We have 12 crystals of three elements. We want one whose Debye temperature is 418 K, give or take 20 K. Candidates are calculated one by one with MACE-MPA-0 in MACE.

From earlier calculations we have the volume per atom of all candidates. The table lists them.

| candidate | structure | volume per atom (Å³) |
|---|---|---|
| In4As3N | P-43m | 25.407 |
| ScGa5N6 | R3 | 12.013 |
| Hf3WO8 | Pmmm | 10.848 |
| FeNiSi4 | R-3m | 13.320 |
| EuZnS2 | R-3m | 20.951 |
| Ti2Nb3N5 | R-3m | 10.351 |
| Sc3InO6 | R3 | 12.311 |
| Ga2SiO5 | Pnma | 11.707 |
| SnSiO4 | F-43m | 22.928 |
| Co2PdPt | Pmmm | 13.486 |
| TaCrC2 | P4/mmm | 10.010 |
| Ca3SnO | Pm-3m | 23.093 |

We use a rule from earlier results for crystals of three elements. A larger volume per atom usually comes with a lower Debye temperature. This guides the choice. We begin with Co2PdPt. It gives 386 K. Too low. The next candidate should have a smaller volume per atom. We take ScGa5N6 (12.013 Å³), which gives 566 K. The last two results, joined by a straight line, point to a volume per atom of roughly 13.224 Å³. Next: FeNiSi4 (13.320 Å³), result 425 K. That matches 418 K. The search ends after three runs.